Finding a target volume per atom among crystals that contain gallium

Among 14 crystals that contain gallium, one with a volume per atom of 12.455 Å³ (tolerance 0.600 Å³) is wanted. Candidates are calculated singly with SevenNet-l3i5 in SevenNet. The mean atomic mass is available for each candidate beforehand:

| candidate | mean atomic mass (u) |
|---|---|
| GaCu2IN2 (I-4m2) | 58.6 |
| Ga3Co (P4_2/mnm) | 67.0 |
| NbGaGeC (R3m) | 61.8 |
| AlGaAg2Se4 (Ama2) | 78.5 |
| AlGaIn2Sb4 (Pmm2) | 101.7 |
| Al2GaBN4 (Cm) | 23.8 |
| Mg4Ga2O7 (P6_3/mmc) | 26.8 |
| Al2Ga2AsP3 (Fmm2) | 45.2 |
| AlGaIn2As4 (Cm) | 78.3 |
| GaInSbN (R3m) | 80.1 |
| Sc4AlGaN6 (Cm) | 30.0 |
| AlGaAu2O4 (P-3m1) | 69.3 |
| Y3GaN4 (P-43m) | 49.1 |
| Ga2AsP (P3m1) | 61.3 |

For crystals that contain gallium, earlier results link a higher mean atomic mass to a larger volume per atom in most cases. This trend guides which candidate is tried next.

First, AlGaAg2Se4 is calculated, giving a volume per atom of 25.939 Å³. Above the target, so the search turns to a lower mean atomic mass. Sc4AlGaN6, at 30.0 u, yields 12.695 Å³. It is the crystal that was looked for, found after two runs.